The ionisation energy of films with (110) faces and the search for a target value

The search is among 11 films with (110) faces. The target is an ionisation energy of 4.553 eV, within 0.090 eV. Calculations are made singly, with PBEsol in VASP.

For each candidate, band gap has already been calculated. The results are given in the table.

| candidate | crystal structure | film | band gap (eV) |
|---|---|---|---|
| NaCl(110) | rock salt | 5.9 Å | 4.097 |
| Rb2Tl3I5(110) | – | 15 Å, Rb at the surface | 1.764 |
| Hg2SeS(110) | – | 9 Å, S at the surface | 0.555 |
| InSb(110) | – | 12 Å, Sb at the surface | 0.559 |
| CaYAsS(110) | P4/mmm | 11.4 Å | 0.250 |
| PtSnS4(110) | Imma | 5.1 Å | 0.328 |
| SrCaOsH6(110) | F-43m | 7.8 Å | 1.845 |
| Li4PC2N3(110) | Amm2 | 4.0 Å | 3.360 |
| ZnO(110) | zinc blende | 4.8 Å | 1.480 |
| NaF(110) | rock salt | 13.1 Å | 4.983 |
| Ca2Ge3O8(110) | C2/m | 15.4 Å | 3.001 |

Earlier results for films with (110) faces show that those with a larger band gap mostly have a higher ionisation energy. This is used to guide the choice.

First, Ca2Ge3O8(110) is calculated. The result is 6.655 eV.

The result is too high. A smaller band gap is therefore sought. CaYAsS(110) is chosen (0.250 eV), and it gives 3.987 eV.

The target is placed at a band gap of about 0.834 eV by a straight line. The nearest candidate left is InSb(110), with 0.559 eV. It gives 4.535 eV.

The crystal sought has therefore been found.